# Finding the share of Se replaced by S that gives WSe2 (single layer) a chosen band gap

For WSe2 (single layer), what share of Se replaced by S gives a band gap of 2.076 eV within 0.010 eV? Calculations with r2SCAN, done in VASP 6.6.1, will tell us. The structures themselves come from an earlier relaxation with PBEsol, not from the method used for the properties. The available settings are 0, 16.7, 50, 83.3 and 100 %. Any answer therefore has to be one of these values.

At 50 %, the starting point, the calculation yields 1.915 eV. The value is too low so far. Since one result says nothing about the direction, we try a second setting, 83.3 %, and obtain 2.031 eV. Drawing a straight line through the last two results, we expect the target near 96 %. We take the closest setting we can, 100 %, and get 2.079 eV. This meets the target within the tolerance, and the search stops here. All together, three runs were made.